We seek, among 9 crystals of space group P3m1, a crystal whose maximum zone-centre phonon frequency without LO shift equals 258.6 cm⁻¹ to within 10.0 cm⁻¹. Each candidate is computed in turn with PET-OMat-S+D3(BJ) in UPET.

The table below lists the bulk modulus of each candidate, known from earlier calculations.

| candidate | bulk modulus (GPa) |
|---|---|
| Hf2Se3S | 40 |
| MgSnN2 | 120 |
| Mg3Te2Se | 40 |
| GaIn5P6 | 67 |
| BiSbSe2 | 37 |
| CaMg2BiAs | 45 |
| LuCuIN | 80 |
| GaIn3Te4 | 25 |
| Ge3SeS5 | 44 |

Guided by earlier results for crystals of space group P3m1, in which a higher bulk modulus mostly accompanies a higher maximum zone-centre phonon frequency without LO shift, the search picks candidates accordingly.

For GaIn5P6, the first candidate, the calculated maximum zone-centre phonon frequency without LO shift is 357.3 cm⁻¹. A lower bulk modulus is needed, and CaMg2BiAs (45 GPa) is calculated next, returning 264.1 cm⁻¹. This identifies the crystal sought, which concludes the search.